Matching a target Young's modulus within a set of crystals that contain titanium

Here we search for a Young's modulus of 339.4 GPa, within 10.0 GPa, among 11 crystals that contain titanium. Candidates are calculated one at a time with PET-MAD-S 1.6 in UPET. For each candidate, the formation energy is known from earlier calculations, as shown in the table.

| candidate | formation energy (eV/atom) |
|---|---|
| Cs2TiAg2Te4 (P4_2/mcm) | -0.9006 |
| Ti3TaSi4 (Pmmm) | -0.4544 |
| Ti3MoC4 (I4/mmm) | -0.8354 |
| ZrHf2TiN4 (Pmm2) | -1.9327 |
| TiWC (R3m) | -0.5069 |
| HfTiNbN3 (P3m1) | -1.6949 |
| TiMoSi2Ge2 (F222) | -0.3424 |
| ZrTi5N6 (C2/m) | -1.9577 |
| TiTaGe2 (P4mm) | -0.3161 |
| TiAl4Cu (Cmme) | -0.0556 |
| Ti2TaNbSi8 (Cm) | -0.4792 |

We pick candidates with one trend in mind. In earlier results for crystals that contain titanium, a higher formation energy mostly came with a lower Young's modulus. The first candidate is TiTaGe2, and its Young's modulus comes out as 145.8 GPa. Since we are below the target, we move to a lower formation energy and try Cs2TiAg2Te4, with a formation energy of -0.9006 eV/atom. This gives 26.6 GPa. With Cs2TiAg2Te4, the result moved the wrong way. The rule of thumb does not always hold, so other things besides the formation energy matter. The search continues. We need a higher result, which points to a lower formation energy. ZrTi5N6, with -1.9577 eV/atom, gives 368.7 GPa. Drawing a straight line through the last two points, we expect the target at a formation energy of about -1.8672 eV/atom. We pick ZrHf2TiN4, whose formation energy of -1.9327 eV/atom is nearest, and get 334.9 GPa. This is within the tolerance, so this crystal is the one we were looking for.